**Volume per atom screening across crystals of space group R3m**

The aim is to find, among 8 crystals of space group R3m, one with a volume per atom of 12.264 Å³ (tolerance 0.600 Å³). Each candidate is calculated in turn with SevenNet-l3i5 in SevenNet. For guidance, the known mean atomic mass of every candidate is listed below.

```json
[
  {"candidate": "MgZn4Se5", "mean atomic mass (u)": 68.07},
  {"candidate": "CoPtRu2Si8", "mean atomic mass (u)": 56.74},
  {"candidate": "CdGeAsP", "mean atomic mass (u)": 72.73},
  {"candidate": "Hg7SeS6", "mean atomic mass (u)": 119.68},
  {"candidate": "Ge3Sn", "mean atomic mass (u)": 84.15},
  {"candidate": "Ti4VCN4", "mean atomic mass (u)": 31.04},
  {"candidate": "Si3Ge7", "mean atomic mass (u)": 59.27},
  {"candidate": "TiTa3NbC5", "mean atomic mass (u)": 74.37}
]
```

For crystals of space group R3m, previous results show a trend: higher mean atomic mass, mostly larger volume per atom. The choice of candidates follows it.

1. First candidate: Ge3Sn, with a volume per atom of 26.332 Å³.
2. That is above target. Next is Ti4VCN4, with a lower mean atomic mass of 31.04 u. Result: 9.556 Å³.
3. Below target, so the next candidate has a higher mean atomic mass: CoPtRu2Si8 at 56.74 u. It gives 14.628 Å³.

Nothing found. Going by the data collected and the rule the search follows, the window for mean atomic mass is 31.04 u to 56.74 u, and no remaining candidate sits inside it. The nearest value came from CoPtRu2Si8: 14.628 Å³.